Which crystal has a formation energy of -1.3102 eV/atom, within 0.0500 eV/atom? There are 13 crystals of space group P3m1 to choose from. We calculate the formation energy for one at a time, with AM05 in SIESTA.

The table lists the known mean atomic mass of each candidate.

```
candidate  mean atomic mass (u)
Li3LaAsP                   44.3
ZnHg2Te3                  141.6
Ga3As2P                    65.0
NbMoCN                     53.7
CdSn3O4                    66.6
MgZnO2                     30.4
AlAsN2                     32.5
AlGaSbAs                   73.3
AlGa2AsP2                  50.5
NbMoSiC                    57.2
YScGaN3                    40.9
RbAu3PI                   139.0
TiMoN2                     43.0
```

Earlier results for crystals of space group P3m1 show that those with a higher mean atomic mass mostly have a higher formation energy. We use this to choose the next candidate. We start with YScGaN3. The result is -1.4261 eV/atom. The result lies below the target. So we turn to AlGa2AsP2, which has a higher mean atomic mass of 50.5 u. Its value is -0.4017 eV/atom. A straight line through the last two results puts the target at a mean atomic mass of about 42.0 u. Of the crystals left, TiMoN2 comes nearest, with 43.0 u. It gives -1.2844 eV/atom. So this is the crystal we wanted. The search took three runs.